Selecting from crystals that contain indium by Young's modulus

Calculations with SevenNet-0 in SevenNet 0.13.0 are run on 9 crystals that contain indium in turn. The aim is a Young's modulus of 46 GPa. The tolerance is 6 GPa.

Earlier calculations give the formation energy for every candidate. They are listed below.

<table>
<tr><th>candidate</th><th>structure</th><th>formation energy (eV/atom)</th></tr>
<tr><td>In2Os2O7</td><td>Fd-3m</td><td>-1.19</td></tr>
<tr><td>AlGaInSb3</td><td>P3m1</td><td>-0.14</td></tr>
<tr><td>In2BAs2P</td><td>I-4m2</td><td>0.03</td></tr>
<tr><td>In2CuAg4Pd</td><td>Pmm2</td><td>-0.11</td></tr>
<tr><td>In4Ni3Cu2Ag2Pd5</td><td>Cm</td><td>-0.20</td></tr>
<tr><td>ScInN2</td><td>Pmn2_1</td><td>-0.82</td></tr>
<tr><td>In3SbAs2</td><td>Cm</td><td>-0.18</td></tr>
<tr><td>AlGa3InAs5</td><td>Imm2</td><td>-0.35</td></tr>
<tr><td>YScIn2N4</td><td>Cm</td><td>-0.80</td></tr>
</table>

Earlier results cover crystals that contain indium. They show that a higher formation energy mostly comes with a lower Young's modulus. The workflow uses this to pick candidates.

1. The search begins with In2Os2O7, which gives a Young's modulus of 180 GPa.
2. The value exceeds the target. A crystal with a higher formation energy is chosen next: AlGa3InAs5, at -0.35 eV/atom. It gives 64 GPa.
3. A straight line through the last two results puts the target at a formation energy of about -0.22 eV/atom. Among the remaining candidates, In4Ni3Cu2Ag2Pd5 comes nearest, at -0.20 eV/atom. It gives 70 GPa.
4. In4Ni3Cu2Ag2Pd5 breaks the expected tendency. Its result is further from the target than before. The formation energy is therefore not the only factor. Since the value is too high, the next crystal needs a higher formation energy. In2CuAg4Pd has a formation energy of -0.11 eV/atom. Its calculated value is 46 GPa.

This is the crystal the search was looking for. It was found after four runs.